Task: pick out, from 9 films that contain bismuth, one with a band gap of 3.416 eV (within 0.100 eV). The band gap comes from r2SCAN runs in the unnamed code, one crystal per run. Earlier calculations give the mean nearest-neighbour distance of each candidate. They are listed below.

```
candidate         crystal structure                     film  mean nearest-neighbour distance (Å)
NaBiS2(11-20)                  R-3m                    4.1 Å                                2.572
Ga5Bi3P2(110)                     –   11 Å, P at the surface                                2.545
YBi(110)                  rock salt                    8.8 Å                                3.089
Cd2Ag3BiO6(010)                C2/m                   10.1 Å                                2.104
Zr6GeBi2(10-10)               P-62m                   13.2 Å                                2.848
CaZnBiF(100)                 P4/nmm                    8.4 Å                                2.454
Cd2Ge2BiAs3(110)                  –   8 Å, Bi at the surface                                2.504
BiVO4(100)                 I4_1/amd                    7.3 Å                                1.789
GeBi2(11-20)                      –  14 Å, Ge at the surface                                2.765
```

Among films that contain bismuth, a larger mean nearest-neighbour distance mostly goes with a smaller band gap. We use this to choose the next candidate.

1. The first candidate is NaBiS2(11-20). Its band gap comes out at 2.645 eV.
2. The result is below the target. We move to Cd2Ge2BiAs3(110), with a smaller mean nearest-neighbour distance of 2.504 Å. Its result is 0.544 eV.
3. This goes the wrong way. Cd2Ge2BiAs3(110) breaks the rule of thumb, which shows that the mean nearest-neighbour distance alone does not decide. The search continues. A smaller mean nearest-neighbour distance should bring the value up. So we try BiVO4(100), at 1.789 Å. The result is 3.433 eV.

This crystal meets the target of 3.416 eV. The search is complete.